### Which biaxial strain in the (0001) plane gives Zn2TeS (R3m) the desired minimum direct gap

The goal is a minimum direct gap of 0.29 eV for Zn2TeS (R3m), within 0.01 eV. We vary the biaxial strain in the (0001) plane and calculate with PBE+D3 in CP2K. Calculations are available only at -1.6, -0.8, 0, +0.8 and +1.6 %.

The search begins at −1.6 %, with a result of 0.20 eV.

The search began at an end of the available settings. That result falls short of the target. The next candidate is 0 %, on the only side left. It yields 0.29 eV. The result lies within the tolerance. The search ends after two runs.